From a set of 10 crystals with the zinc-blende structure, a crystal with a band gap of 2.644 eV, allowing a deviation of 0.080 eV, is to be found. Each candidate is calculated individually in Elk 10.4.9 at the PW91 level. Relaxed structures from PBEsol served as input for the calculations reported here. The mean atomic mass of each candidate is already known and is listed in the following table.

| candidate | mean atomic mass (u) |
|---|---|
| GaSb | 95.7 |
| CdS | 72.2 |
| SiGe | 50.4 |
| BeSe | 44.0 |
| HfC | 95.3 |
| GaP | 50.3 |
| GaAs | 72.3 |
| ZnTe | 96.5 |
| ZnS | 48.7 |
| AlAs | 51.0 |

Earlier results for crystals with the zinc-blende structure show that those with a higher mean atomic mass mostly have a smaller band gap. This is used to guide the choice of candidates. The calculation of SiGe is carried out first and gives 0.569 eV. This result is below the target, so a crystal with a lower mean atomic mass is taken next: BeSe, whose mean atomic mass is 44.0 u. It gives 2.645 eV. This crystal is therefore accepted as the one looked for, and the search is concluded.